Which pressure gives Al3AgSn (Cm) a lattice parameter c of 11.497 Å, within 0.030 Å? To find out, we ran PBEsol calculations in SIESTA 5.4.2 at several settings. Only the settings 0, 2.5, 5 and 10 GPa were available for the runs.

A first calculation at 0 GPa gives a value of 11.724 Å. With the value too high, the choice of the next setting follows from the fact that pressure usually shortens the lattice parameters. Accordingly, 2.5 GPa is tried next, and it yields 11.632 Å.

A straight line through the last two runs reaches the target at about 6.2 GPa. The nearest available setting is 5 GPa, which gives 11.563 Å. The direction was right and the step too short. A run further on, at 10 GPa, gives 11.421 Å. The target of 11.497 Å lies between the results for 5 GPa and 10 GPa. These are neighbouring settings, and neither is within the tolerance, so the search stops without a match. Of the two, 5 GPa is closer, at 11.563 Å. Drawing a straight line between the results, the target would be reached at about 7.3 GPa.